We search 11 crystals that contain sulfur for one with a band gap of 3.62 eV, within 0.10 eV, and calculate each candidate in turn with mBEEF in VASP 6.6.1. We start from the formation energy of each candidate, which earlier calculations provide. These values appear in the table below.

```
candidate     structure  formation energy (eV/atom)
ZnAlPS              R3m                       -0.84
TaS           NiAs type                       -0.59
CdZnS2            I-42d                       -0.82
AlCuS2         P6_3/mmc                       -0.82
PbSeS            P4/mbm                       -0.27
Ba2MgS3           P-3m1                       -2.00
CdCu2SiSe2S2       Fmm2                       -0.49
Cs8TeSeS2          C2/m                       -1.20
CaWS4            I4_1/a                       -0.99
BaNa2SiS4         I-42m                       -1.53
ZnBeS2            I-42d                       -1.03
```

We choose candidates using a trend from earlier results for crystals that contain sulfur: where the formation energy is higher, the band gap is mostly smaller.

We begin with PbSeS and obtain a band gap of 0.32 eV. The result is too low. Next comes BaNa2SiS4, whose formation energy is lower at -1.53 eV/atom, and it yields 3.69 eV. This crystal matches the target of 3.62 eV, and the search ends.